Which of 13 crystals that contain gallium has a minimum direct gap of 1.065 eV, within 0.090 eV? I calculated the minimum direct gap with PBE in VASP, one candidate at a time.

For each candidate, the mean nearest-neighbour distance is known from earlier calculations. Here are the values.

| candidate | mean nearest-neighbour distance (Å) |
|---|---|
| Sc3GaN4 (P-6m2) | 2.1172 |
| Mg2GaInO5 (P6_3/mmc) | 1.9955 |
| Ga4AsP3 (Amm2) | 2.3949 |
| Ga8As7P (Cm) | 2.4618 |
| AlGaO3 (Pnma) | 1.8454 |
| GaAl3N4 (P6_3mc) | 1.9099 |
| YGa2N3 (Immm) | 2.1481 |
| YAlGaN3 (P2_1) | 1.9714 |
| Sc2AlGaN4 (R3m) | 2.1597 |
| Ga3In3As2P4 (Cm) | 2.4493 |
| Al2GaSbAs2 (I-4m2) | 2.5341 |
| Ga5In3P8 (P3m1) | 2.4273 |
| ScGa2InO6 (P-3m1) | 2.0046 |

Earlier results for crystals that contain gallium show that those with a larger mean nearest-neighbour distance mostly have a smaller minimum direct gap, and I used this to guide my choice.

I started with Ga3In3As2P4, which gives 0.280 eV. Falling short of the target, I turned to a crystal with a smaller mean nearest-neighbour distance, Sc2AlGaN4 at 2.1597 Å. It gives 1.457 eV. That is too high, so next comes a crystal with a larger mean nearest-neighbour distance: Ga4AsP3, with 2.3949 Å. It gives 1.098 eV. That value is what I was looking for, so the search ends with this crystal.